The question is which of 10 crystals that contain sulfur reaches a band gap of 2.74 eV, to within 0.10 eV. Each candidate is calculated in turn using HSE12s in VASP. All structures used here had first been relaxed with HSE06.

The candidates and their known mean atomic masses are listed in the table.

| candidate | structure | mean atomic mass (u) |
|---|---|---|
| SnS | Cmcm | 75.38 |
| CaS | P6_3/mmc | 36.07 |
| Sc2CuAgS4 | I-4 | 48.70 |
| ScAgS2 | I-42d | 54.24 |
| ScCuS2 | I-42d | 43.16 |
| MnS | wurtzite | 43.50 |
| Sc2CuAgS4 | P222_1 | 48.70 |
| Zn2Cd3Te3S2 | R3m | 91.49 |
| MgS | wurtzite | 28.18 |
| CdZnS2 | I-42d | 60.48 |

The choice was guided by earlier results for crystals that contain sulfur, among which those with a higher mean atomic mass mostly have a smaller band gap. The first candidate is CaS, and its band gap comes out as 3.94 eV. Since the value is too high, the next candidate is ScAgS2, with a higher mean atomic mass of 54.24 u. Its result is 2.96 eV. A linear estimate from the last two results points to a mean atomic mass of about 58.32 u. The closest remaining candidate is CdZnS2, with 60.48 u, which gives 2.72 eV. The search stopped here, since this crystal gives the required value within the tolerance.